## Finding a chosen band gap among crystals that contain silicon

This entry searches 12 crystals that contain silicon for one with a band gap of 3.881 eV, within 0.100 eV. Each candidate is calculated in turn with LDA+U in SIESTA 5.4.2. Each crystal structure had first been relaxed with PBE, and these calculations build on that. To guide the choice, the mean atomic mass is known for all candidates:

```
candidate    structure  mean atomic mass (u)
HfSi2GeN4O2         P1                    40
TiSi2O6             C2                    22
Si2SnO6             C2                    30
HfSi2PbN4O2         P1                    53
HfSiO4           F-43m                    45
SiGeO4           F-43m                    27
Si2GeO6             C2                    25
TiSiCO6             P2                    20
SnSiO4           F-43m                    35
Si2CO6              C2                    18
HfSi2GeO8         P2/m                    36
TiSi2O6           C222                    22
```

In earlier results for crystals that contain silicon, the ones with a higher mean atomic mass mostly had a smaller band gap. This serves as a guide for the search. A first calculation for TiSi2O6 (C222) yields a band gap of 4.296 eV. That is too high, so the next candidate has a higher mean atomic mass: Si2GeO6, with 25 u. It gives 4.168 eV. Drawing a straight line through the two latest results, the target should lie near a mean atomic mass of 32 u. The closest remaining candidate is Si2SnO6 (30 u), which yields 3.063 eV. A linear estimate from the last two results points to a mean atomic mass of about 26 u. SiGeO4, at 27 u, is the nearest of those left, and its result is 3.853 eV. That is close enough to 3.881 eV, which makes this the crystal the search was after.